Calculations with PBEsol in VASP 6.6.1 are used to find the share of As replaced by Sb at which Al4As3P (Pmm2) has a mean nearest-neighbour distance of 2.45 Å, to within 0.01 Å. The choice is limited to 0, 33.3, 66.7 and 100 %, because runs were possible only at these settings.

The search begins at 0 %, and the result there is 2.42 Å.

With the first run at the limit of the range and its value too low, only the settings on the far side were left to try. 66.7 % came next and gave 2.49 Å.

A straight line through the last two runs reaches the target at about 29 %. The nearest available setting is 33.3 %, which gives 2.45 Å.

This meets the target within the tolerance, which ended the search.